Search over shear strain between [0001] and [1-100] for a given minimum optical phonon frequency of Sb (R-3m)

Using SIESTA with LDA, a series of runs is made to locate the shear strain between [0001] and [1-100] at which the minimum optical phonon frequency of Sb (R-3m) matches 85.15 cm⁻¹ to within 1.00 cm⁻¹. The set of permitted settings is limited to 0, +2.25, +4.5 and +6.75 %, and any run must use one of these.

The search begins at 0 %, where the value is 91.87 cm⁻¹. Next is +4.5 %, which gives 77.07 cm⁻¹. It was chosen because the first run, at an extreme of the range, gave a value above the target, so only one side of the range was left to search. A straight line through the last two runs reaches the target at about +2.0 %. The nearest available setting is +2.25 %, which gives 85.06 cm⁻¹. That lies within tolerance of the target of 85.15 cm⁻¹, and the search stops after three runs.

For reference, the runs are summarised below in the sequence in which they were made.

```
strain (%),min. optical phonon at Γ (cm⁻¹)
0,91.87
4.5,77.07
2.25,85.06
```